Finding the share of Mo replaced by Ta that gives ReMo3Te4S4 (Pm) a chosen density

Which share of Mo replaced by Ta gives ReMo3Te4S4 (Pm) a density of 8.8 g/cm³, to within 0.1 g/cm³? PBE+D3(BJ) runs in GPAW 26.7.0 settle this. Runs are possible only at the following settings: 0, 33.3, 66.7 and 100 %.

A first run at 66.7 % yields 8.5 g/cm³. The result falls short of the target. A second run, at 33.3 %, shows the direction and gives 8.2 g/cm³. The change moved away from the target, so the next run is on the other side, at 100 %. It gives 8.8 g/cm³. The target 8.8 g/cm³ is met within the tolerance, and the search ends.

In order, the runs were as follows.

```
share replaced (%)  density (g/cm³)
66.7                            8.5
33.3                            8.2
100                             8.8
```